Among 9 crystals of four elements, a crystal is sought whose effective electron mass is 0.405 mₑ, within 0.010 mₑ. Each candidate is calculated in turn with LDA, using CP2K. The structures used were those relaxed previously with PBE+D3(BJ), a separate method. For each candidate, previous calculations provide the minimum direct gap, as shown below.

| candidate | structure | minimum direct gap (eV) |
|---|---|---|
| ZnCdSn2O4 | P4mm | 0.642 |
| AgSbH4O4 | P2/m | 0.931 |
| Ga3InSe3S | P3m1 | 0.540 |
| BiSbTe2S | R3m | 0.533 |
| Al3Ga5Se6S2 | P3m1 | 0.805 |
| MgZnSn2O4 | P4/nmm | 1.548 |
| Cs2Na2Br2O | I4/mmm | 0.605 |
| Rb2Na2Br2O | I4/mmm | 0.709 |
| YAgH4O4 | P2/m | 1.432 |

The choice is guided by earlier results for crystals of four elements: in these, a larger minimum direct gap mostly accompanies a larger effective electron mass. The calculation for Ga3InSe3S, the first candidate, gives an effective electron mass of 0.092 mₑ. Since the result is too low, YAgH4O4 is chosen next for its larger minimum direct gap of 1.432 eV. The result is 0.411 mₑ. YAgH4O4 meets the target with 0.411 mₑ, after two runs.